The task is to find the pressure at which TaCo2Ir (P4/mmm) has a Fermi velocity of 3.13 ×10⁵ m/s, to within 0.01 ×10⁵ m/s. The Fermi velocity is calculated with PBEsol in GPAW 26.7.0. The available settings are 0, 5, 10 and 15 GPa, and no other values can be run.

Starting at 15 GPa, we obtain 3.32 ×10⁵ m/s. Next comes 10 GPa, which gives 3.26 ×10⁵ m/s. It is chosen because the first run, made at the extreme setting, gave a value that was too high, so only settings on the opposite side are left to try.

The linear estimate from the last two runs is about -0.8 GPa. The closest setting we can use is 0 GPa, and there the result is 3.13 ×10⁵ m/s. That result is close enough to 3.13 ×10⁵ m/s, and the search stops after three runs.

The runs described so far are summarised in the following table, in the order they were made.

| pressure (GPa) | mean Fermi velocity (×10⁵ m/s) |
|---|---|
| 15 | 3.32 |
| 10 | 3.26 |
| 0 | 3.13 |